### Finding the biaxial strain in the (001) plane at which Si2N2O (Cmc2_1) has the desired minimum direct gap

Calculations with G0W0@PBEsol, run in VASP, are used to find the biaxial strain in the (001) plane that gives Si2N2O (Cmc2_1) a minimum direct gap of 7.502 eV within 0.030 eV. Before these calculations, the structures were relaxed with PBEsol, which is not the method used here. The available settings are limited to -2.4, -1.2, 0 and +1.2 %, and no runs can be made at other values.

The search begins at −1.2 %, with a result of 7.277 eV.

The value is too low, but a single run does not indicate the direction. A second run at 0 % gives 7.069 eV.

A linear estimate through the two latest runs gives about −2.5 %. The run at the nearest setting, −2.4 %, yields 7.502 eV.

The result lies within the tolerance of the target value, so the search is complete after three runs.